# Screening crystals of three elements for a target volume per atom

I ask which of 10 crystals of three elements has a volume per atom of 13.6 Å³, within 0.3 Å³, and calculate the volume per atom for one candidate at a time with AM05 in VASP. The mean atomic mass of each candidate is already known and is listed below.

```
candidate         structure  mean atomic mass (u)
Hf2TaC3               P-3m1                  95.7
CuAuSn               I4/mmm                 126.4
ZrNi2Si2             I4/mmm                  53.0
MgHgO2                 P3m1                  64.2
Ti2AlC                 R-3m                  33.7
AlInO3     cubic perovskite                  38.0
AlAgTe2                P3m1                  97.5
Ba2SnO4              I4/mmm                  65.3
Zr3HfO8               P-4m2                  48.3
Ti2NbN3               P-3m1                  38.4
```

In earlier results for crystals of three elements, crystals with a higher mean atomic mass mostly had a larger volume per atom. I rely on this when picking the next candidate.

Beginning with Zr3HfO8, I get 11.1 Å³. The result stays under the target, so the next candidate should have a higher mean atomic mass. For MgHgO2, with 64.2 u, I get 14.5 Å³. The value exceeds the target. Next comes ZrNi2Si2, with a lower mean atomic mass of 53.0 u, and it gives 13.4 Å³. So this is the crystal the search was meant to find.